## Screening crystals that contain indium for a chosen density of states near the Fermi level

This search covers 11 crystals that contain indium. The target is a density of states near the Fermi level of 0.11 states/eV per atom, within 0.02 states/eV per atom, and each candidate gets its own PBEsol run in Quantum ESPRESSO 7.5.

Earlier calculations provide the following values of mean nearest-neighbour distance for the candidates.

| candidate | mean nearest-neighbour distance (Å) |
|---|---|
| GaIn2SbAs2 (P3m1) | 2.61 |
| In2Cu2Au (P3m1) | 2.58 |
| InCuAgIr (Pmmm) | 2.73 |
| ScInBiN3 (I4mm) | 2.25 |
| Li2InAg (F-43m) | 2.80 |
| GaInSe2 (P4/mmm) | 2.81 |
| In2BAsN2 (Imm2) | 1.86 |
| InBAsP (P3m1) | 2.15 |
| Li2InNi (F-43m) | 2.65 |
| Ga3InAsN3 (P3m1) | 2.04 |
| Zr2In3Au3 (Amm2) | 2.91 |

Earlier results for crystals that contain indium show that a larger mean nearest-neighbour distance mostly goes with a higher density of states near the Fermi level. This guides the choice.

The first candidate is Li2InAg. Its density of states near the Fermi level comes out as 0.32 states/eV per atom. This is too high, so we pick a crystal with a smaller mean nearest-neighbour distance: ScInBiN3, at 2.25 Å. It gives 0.10 states/eV per atom. This crystal is the one we were looking for.